Target mean nearest-neighbour distance for WMoN2 (P-3m1): search over biaxial strain in the (11-20) plane

We search for the biaxial strain in the (11-20) plane that brings the mean nearest-neighbour distance of WMoN2 (P-3m1) to 2.184 Å, allowing 0.002 Å, using r2SCAN in VASP 6.6.1. Calculations can be done at 0, +1, +2 and +3 % only, which sets the resolution of the answer.

The first run, at +1 %, gives 2.179 Å.
So far the result is too low. It is known that stretching a crystal usually moves its atoms apart. This points to +2 % as the next setting, which yields 2.188 Å.
No setting meets the tolerance. The target of 2.184 Å lies between the results for +1 % and +2 %, which are neighbouring settings, but neither is close enough. The nearer one is +2 %, with 2.188 Å. A straight line between the two results reaches the target at about +1.6 %.